I am looking for the share of Se replaced by Te at which the volume per atom of LiGaSe2 (P-4m2) comes to 24.3 Å³ (within 0.3 Å³), using PET-OMat-S in UPET 0.3.1. I have set up calculations at 0, 25, 75 and 100 % only. Settings between these values are not possible.

At 100 % I get 30.4 Å³. Since the first value, taken at one end of the available settings, was too high, the remaining candidates all lie on a single side. Next comes 25 %, and it gives 25.3 Å³. Drawing a straight line through the last two results, I estimate the target at roughly 10 %. I ran the closest available setting, 0 %, and got 23.7 Å³. I found no setting that works. The target of 24.3 Å³ falls between the results for 0 % and 25 %, and there is no available setting between these two. Both results miss the tolerance. The closest is 0 %, at 23.7 Å³. Interpolating linearly, I estimate that the target would be reached at about 9 %.

The runs described in this report are summarised below in the order they were made.

| share replaced (%) | volume per atom (Å³) |
|---|---|
| 100 | 30.4 |
| 25 | 25.3 |
| 0 | 23.7 |